The question is which biaxial strain in its plane gives SiGe5P6 (single layer) a mean nearest-neighbour distance of 2.3317 Å, within 0.0020 Å. Runs at several settings with PET-OMAD-S in UPET answer it. For reference, the available settings are 0, +1.2, +2.4 and +4.8 %, and no others.

The search starts at +4.8 %, with a result of 2.3606 Å. The value so far is too high. Since stretching a crystal usually moves its atoms apart, the next run moves to +2.4 %, which gives 2.3416 Å. A linear estimate from the last two runs puts the target near +1.1 %. The closest setting that can be used is +1.2 %, and it gives 2.3310 Å. This lies within the tolerance, so the search ends after three runs.